Band gap search among crystals that contain oxygen

Goal: a band gap of 1.4 eV, within 0.2 eV, among 11 crystals that contain oxygen. Method PBE+D3(BJ), program CP2K, one crystal per run. Table of candidates with mean atomic mass, known in advance:

| candidate | mean atomic mass (u) |
|---|---|
| CaH2O2 (P-3m1) | 14.8 |
| SnPbTeO2 (I4mm) | 97.1 |
| MgZnO2 (Pmn2_1) | 30.4 |
| SI2O6 (C2/c) | 42.4 |
| AlHO2 (Pnma) | 15.0 |
| Si2GeSnO8 (P1) | 31.3 |
| InAuO (Cmme) | 109.3 |
| Na3SbO4 (I-43m) | 31.8 |
| Cs3CuO (P6_3/mmc) | 95.7 |
| SiO2 (I4_1/amd) | 20.0 |
| LaIO (P4/nmm) | 93.9 |

For crystals that contain oxygen, earlier results give a trend: where the mean atomic mass is higher, the band gap is mostly smaller. The choice of candidates follows this.

Run 1, InAuO: band gap 0.0 eV. Below target, so lower mean atomic mass next: LaIO, mean atomic mass 93.9 u, gives 3.7 eV. A line through the last two points gives mean atomic mass near 103.5 u. SnPbTeO2, at 97.1 u, is nearest. Result 0.0 eV. To bring the result up, Cs3CuO is calculated next, with a lower mean atomic mass of 95.7 u. It gives 1.3 eV. That meets the target of 1.4 eV, so this crystal is the one looked for. Stopped after four runs.